The task is to find, among 12 films that contain oxygen, a crystal whose electron affinity is 2.75 eV to within 0.20 eV. I run PBE calculations in GPAW 26.7.0 for one candidate after another. The crystal structures used here had already been relaxed with LDA.

For each candidate, the band gap is known from earlier calculations and is given here.

| candidate | crystal structure | film | band gap (eV) |
|---|---|---|---|
| HfSnO4(100) | Cmmm | 10.1 Å | 1.160 |
| LiNbO3(0001) | – | 9 Å, Li at the surface | 4.077 |
| AlGaO3(11-20) | R3c | 4.9 Å | 2.129 |
| TiO2(001) | P4_2/mnm | 7.3 Å | 1.550 |
| TiSnO4(100) | I-4m2 | 3.8 Å | 2.974 |
| KLiNb2O6(0001) | – | 9 Å, K at the surface | 2.802 |
| Ta2O5(010) | Cmmm | 19.4 Å | 0.984 |
| HfSiO4(010) | Cmmm | 12.9 Å | 1.686 |
| GaInO3(10-10) | P6_3/mmc | 11.4 Å | 1.241 |
| GeO2(0001) | P3_121 | 5.6 Å | 2.277 |
| NaLiNb2O6(0001) | – | 9 Å, Na at the surface | 4.075 |
| SiO2(110) | C222_1 | 4.3 Å | 5.618 |

Within films that contain oxygen, the earlier data show that a larger band gap usually means a smaller electron affinity. This guides which crystal I look at next.

1. I begin the search with HfSnO4(100) and obtain an electron affinity of 6.12 eV.
2. Too high, so the next candidate should have a larger band gap. I pick LiNbO3(0001), with 4.077 eV, which gives 2.57 eV.

With this crystal I have found the one with 2.75 eV, after two runs in all.